**Screening of crystals that contain nickel for a target transverse speed of sound**

Target: a transverse speed of sound of 2.09 km/s, within 0.05 km/s, among 13 crystals that contain nickel. Each candidate is calculated separately with EAM in LAMMPS.

Earlier calculations give the following values of the volume per atom for the candidates.

```
candidate           volume per atom (Å³)
CoNiPd (I4mm)                      12.47
NiAg3 (Pmm2)                       15.92
AlNi (P4/mmm)                      11.36
Ni2PdPt2 (Imm2)                    13.30
CoNi2Cu (P4mm)                     11.17
Co2NiPd2 (R3m)                     12.82
Al8Co3Ni (Pm-3m)                   14.87
Co3NiCu8Ag4 (P3m1)                 13.29
NiPd (WC type)                     13.27
CoNi2Cu (I-4m2)                    11.17
Co3Ni2Pd3 (Pmm2)                   12.68
Co5Ni2Pt3 (P4/mmm)                 12.12
Fe2CoNi (P4/mmm)                   11.45
```

Earlier results for crystals that contain nickel show that those with a larger volume per atom mostly have a lower transverse speed of sound. This guides the choice of candidates.

First, CoNi2Cu (I-4m2) is calculated, giving 2.91 km/s.

The result is too high. Ni2PdPt2, with a larger volume per atom of 13.30 Å³, follows and gives 1.84 km/s.

A straight line through the previous two results gives a volume per atom of about 12.80 Å³ for the target. Next is Co2NiPd2 (12.82 Å³), the nearest remaining, with 2.37 km/s.

From the last two results, a linear estimate places the target at a volume per atom of about 13.07 Å³. The candidate nearest to this is NiPd, with a volume per atom of 13.27 Å³. It gives 2.10 km/s.

This meets the target within the tolerance, and the search among the crystals ends here.